Progress on finding the pressure that gives RbIn2MoF6 (Fm-3m) the wanted change in volume per atom

At what pressure does the change in volume per atom of RbIn2MoF6 (Fm-3m) come to -5.13 %, within 0.50 %? To answer this, we ran calculations with PBE in VASP at a sequence of settings. Our runs are restricted to 2, 4, 6 and 8 GPa, which means any answer must come from among these points.

The first run, at 4 GPa, gave -8.89 %. The result lay too low. To learn which way to move, we ran a second calculation at 2 GPa, giving -5.09 %. This lies within the tolerance, so the search ended here after two runs.